The aim is to find the strain along [001] under uniaxial stress at which NaZnP (P4/nmm) attains a minimum direct gap of 1.42 eV, to within 0.01 eV. Calculations with r2SCAN in Quantum ESPRESSO provide the answer. All calculations start from structures that PBEsol had already relaxed. We restrict the runs to -3, -1.5, 0, +1.5 and +3 %, and no intermediate settings are computed.

We begin at +1.5 % and obtain 1.36 eV.

The value lies below the target. One run alone does not reveal the direction, so we try 0 % next and obtain 1.29 eV.

The linear estimate from the last two runs points to about +2.8 %. We run the nearest available setting, +3 %, and obtain 1.42 eV.

At +3 % the calculation yields 1.42 eV, close enough to 1.42 eV, so three runs suffice.